## Finding the biaxial strain in the (0001) plane that gives Se (P3_221) a target strain normal to the plane

This search asks which biaxial strain in the (0001) plane gives Se (P3_221) a strain normal to the plane of 0.587 %, within 0.050 %. The calculations are done with PBE+D3(BJ) in VASP 6.6.1. Runs can be done at -1, -0.5, +0.5 and +1 %, but not at any setting in between or beyond.

Our starting point is +1 %, which gives -0.542 %. The current result is too low. Given that a crystal that is stretched in a plane usually gets thinner across it, the setting -0.5 % is the sensible next step, and it yields 0.275 %. A straight line through the last two runs reaches the target at about -1.07 %. The nearest available setting is -1 %, which gives 0.556 %. That falls close enough to 0.587 %, and the search is done.